Calculations with PBEsol in VASP were used to find the number of layers giving WMoSe2S2 (Cm) an ionisation energy of 5.10 eV, within 0.02 eV. These calculations used structures relaxed previously with r2SCAN+D3(BJ). No runs were possible between or beyond the listed settings, which were 1, 2, 3 and 5 layers.

The run at 5 layers came first and gave 5.06 eV. With the first run already at the end of the available settings and its result too low, only one side was left to search. The run at 2 layers followed and gave 5.22 eV. The runs at 2 layers and 5 layers lay on either side of the target, so 3 layers came next, with 5.11 eV. That met the target of 5.10 eV within the tolerance, so the search stopped.